# Which strain along [0001] under uniaxial stress gives Y2InN3 (P-3m1) the desired band gap

We ask at which strain along [0001] under uniaxial stress the band gap of Y2InN3 (P-3m1) reaches 2.153 eV, within 0.010 eV. GLLB-SC calculations in GPAW answer this. Structural relaxation was done separately, with LDA. Calculations are available only at -2, -1, 0, +1 and +2 %.

Run one uses +2 % and gives 2.046 eV. The search began at an end of the available settings. That result falls short of the target. The next candidate is +1 %, on the only side left. It yields 2.101 eV. A straight line through the last two runs reaches the target at about +0.1 %. The nearest available setting is 0 %. It gives 2.156 eV. It matches the target of 2.153 eV within the tolerance. No further runs are needed.